The biaxial strain in the plane normal to [001] at which PbS (Cmcm) reaches a target width of the top valence band

This section describes how I searched for the biaxial strain in the plane normal to [001] at which the width of the top valence band of PbS (Cmcm) equals 2.29 eV within 0.02 eV, with calculations at the r2SCAN+rVV10 level in the unnamed plane-wave code. Only -3.75, -3.29, -1.57, 0, +0.61 and +3.9 % can be used as settings.

Starting at 0 %, I obtain 2.19 eV. This is below the target, and a single run does not show which way to go, so I made a second run at +0.61 %. It gives 2.15 eV. A linear estimate from the last two points gives about -1.52 %, so I chose the nearest available setting, -1.57 %. This yields 2.28 eV. That is close enough to the target of 2.29 eV, and no further runs were needed.